Calculations with MACE-MPA-0 in MACE are used to search 9 crystals that contain lanthanum for one with a mean nearest-neighbour distance of 2.20 Å, within 0.02 Å. Only one candidate is calculated at a time.

For all candidates, the mean atomic mass is known in advance. The values are as follows.

| candidate | mean atomic mass (u) |
|---|---|
| LiLaTi2O6 (I-42m) | 33.76 |
| LaLuAl2O6 (R32) | 46.38 |
| LaYAl2O6 (Fm-3m) | 37.78 |
| CaLaPO (R-3m) | 56.49 |
| LaSO (Cmce) | 62.32 |
| La3Al2RuO9 (P4/mmm) | 47.72 |
| CaLa2MnO6 (R-3) | 46.88 |
| La2Y2Sc3AlO12 (P-4) | 40.47 |
| La2S2O (P2_1/c) | 71.59 |

For crystals that contain lanthanum, earlier results indicate that the mean nearest-neighbour distance is mostly larger where the mean atomic mass is higher. This trend is used in choosing the next candidate. For LaLuAl2O6, taken first, the mean nearest-neighbour distance comes out as 1.99 Å. As the result is too low, CaLaPO is taken next, its mean atomic mass of 56.49 u being higher. The calculation gives 2.50 Å. Drawing a straight line through the two most recent results places the target near a mean atomic mass of 50.54 u. The candidate closest to this is La3Al2RuO9 (47.72 u), which yields 2.06 Å. On the basis of the results obtained and the rule used to guide the search, the required crystal is expected to have a mean atomic mass between 47.72 u and 56.49 u. None of the candidates not yet calculated falls within this interval. The closest value found is that of La3Al2RuO9, 2.06 Å, and the search is therefore ended after three runs.